The task is to find the strain along [0001] under uniaxial stress at which the Fermi velocity of AuPdSn2 (P-3m1) reaches 8.696 ×10⁵ m/s, to within 0.030 ×10⁵ m/s. Calculations with WC in GPAW are used to answer it. The crystal structures were relaxed beforehand with PBE. Only the settings -1.5, -0.75, 0, +0.75 and +1.5 % are available for calculation.

The initial run was made at 0 % and gave 8.840 ×10⁵ m/s.

The value is above the target. With only one point the direction is unknown, so we tried +0.75 %, which gives 8.922 ×10⁵ m/s.

A straight line through the last two runs reaches the target at about -1.32 %. The nearest available setting is -1.5 %, which gives 8.448 ×10⁵ m/s.

With the target bracketed by -1.5 % and 0 %, the next run was made at -0.75 %: 8.680 ×10⁵ m/s.

The result is within tolerance of the target of 8.696 ×10⁵ m/s, and the search closes here.

By interpolation between the runs, the value would be exactly 8.696 ×10⁵ m/s at roughly -0.675 %.